Among 11 crystals that contain indium, we want one with an effective electron mass of 0.07 mₑ, accepting a deviation of up to 0.01 mₑ. The candidates are run one by one with r2SCAN in GPAW.

The table below lists the minimum direct gap of each candidate, taken from earlier calculations.

```
candidate,minimum direct gap (eV)
ZnIn4CdSe8 (C2),1.4
AlGaInAs3 (Imm2),1.0
YScIn2N4 (Cm),1.7
AlIn3O6 (R3),2.6
Ga5In2As7 (Cm),0.6
ScInCu2O4 (C2/m),1.6
In7As2P5 (C2),0.7
Ga3In2As5 (Cm),0.5
RbIn2AgBr8 (P-1),1.3
YSc2AlInN5 (Imm2),1.4
In2SiGeO7 (Cm),3.2
```

A useful guide comes from earlier results for crystals that contain indium: where the minimum direct gap is larger, the effective electron mass is mostly larger as well.

The search begins with ScInCu2O4, with an effective electron mass of 0.53 mₑ. Too high. We therefore moved to a smaller minimum direct gap and took Ga5In2As7, with 0.6 eV. It yields 0.04 mₑ. Drawing a straight line through the last two results, we expect the target at a minimum direct gap of roughly 0.7 eV. In7As2P5, with 0.7 eV, is the nearest remaining candidate and gives 0.05 mₑ. Since the value is too low, we picked AlGaInAs3, which has a larger minimum direct gap of 1.0 eV. The result is 0.07 mₑ. This crystal is the one we were looking for, so the search stops here.